A step-by-step search among crystals that contain oxygen for a target mean nearest-neighbour distance

Here is our question. Which of 8 crystals that contain oxygen has a mean nearest-neighbour distance of 2.024 Å, within 0.010 Å? We calculate the mean nearest-neighbour distance for one candidate at a time, using r2SCAN+rVV10 in VASP. We already know the mean atomic mass of each candidate. They are shown in the table below.

```
candidate	mean atomic mass (u)
LaMgNO (P4/mmm)	48.3
LaOF (R-3m)	58.0
Zr3SnO8 (R-3)	43.4
TiSnPb2O6 (Fm-3m)	67.7
LaAlO3 (R-3c)	42.8
Mn3MoO6 (R-3)	35.7
Ba2ZnWO6 (Fm-3m)	62.0
RuBiO3 (cubic perovskite)	71.6
```

For crystals that contain oxygen, a higher mean atomic mass mostly goes with a larger mean nearest-neighbour distance. Earlier results show this. It helps us pick the next candidate.

The search starts at Ba2ZnWO6. There the mean nearest-neighbour distance is 2.136 Å.

The value lies above the target. The next candidate should have a lower mean atomic mass. LaMgNO has 48.3 u, and it gives 2.335 Å.

This step did not help. The result for LaMgNO went the wrong way. The mean atomic mass is only a rough guide. So we keep searching. Since the value is too high, we try Mn3MoO6, which has a lower mean atomic mass of 35.7 u. Result: 1.965 Å.

The target is higher than this. We move to a crystal with a higher mean atomic mass. That is LaAlO3, at 42.8 u. The result is 2.021 Å.

So this crystal matches the target of 2.024 Å. We can stop the search now.